For NaCdSb (Pnma), I'm looking for the thickness of a film with (010) faces that gives a minimum direct gap of 0.91 eV ± 0.02 eV, using r2SCAN in the unnamed plane-wave code. For this check, the available settings are 4.7, 7.1, 9.4 and 11.8 Å, so the answer has to come from one of those.

At 11.8 Å the result is 0.60 eV. The value from the first run is too low, and that run used the end setting of the range. So the only settings worth trying are on the opposite side. With 9.4 Å the result is 0.72 eV. The last step went the right way but not far enough, so next is 4.7 Å, further on. It gives 0.90 eV. That meets the target of 0.91 eV within the tolerance. The search is finished.